The aim is to find the biaxial strain in the (100) plane that brings the in-plane stress of Hf3TiN4 (Cmmm) to 9.3 GPa, within 1.0 GPa. Each run is a PBE calculation in VASP. For reference, the available settings are -2, -1, +1 and +2 %, and no others.

The first run, at -2 %, gives -11.3 GPa.

A value that is too low calls for a change of setting, and more stretching needs more tensile stress. The next choice is +1 %, with a result of 5.0 GPa.

From the last two runs, a linear estimate gives roughly +1.8 %. The next run is at +2 %, the nearest available setting, with a result of 9.8 GPa.

With this, the target of 9.3 GPa is reached within the tolerance, and no further runs are needed.

The following table gathers these runs in the sequence in which they were performed.

```json
[
  {"strain (%)": -2, "in-plane stress (GPa)": -11.3},
  {"strain (%)": 1, "in-plane stress (GPa)": 5.0},
  {"strain (%)": 2, "in-plane stress (GPa)": 9.8}
]
```